We searched 10 crystals that contain copper for one with a band gap of 1.531 eV, within 0.060 eV. Each candidate was calculated in turn with PBEsol in GPAW 26.7.0. Structural relaxation had been done with r2SCAN before these calculations. The known mean atomic mass of every candidate is listed below.

```
candidate,structure,mean atomic mass (u)
VCu3S4,P-43m,46
ZnCu2SiS4,I-4,44
NbCu3S4,I-42m,51
MnCu4HgGe2Te8,Amm2,105
Ga2CuAuS4,I-4,66
Ba2CuSe3,P-6,96
CuBO2,P2_1/c,27
In2Cu2SeS3,C2,66
Cu3AsS4,P-43m,49
CuGeBiSe,R3m,106
```

For crystals that contain copper, earlier results show that the band gap is mostly smaller where the mean atomic mass is higher. The search made use of this. For In2Cu2SeS3, the first candidate, the band gap is 0.000 eV. The result falls short of the target. CuBO2, with its lower mean atomic mass of 27 u, gives 1.543 eV. Its value matches 1.531 eV within the tolerance, so this crystal is the one we looked for.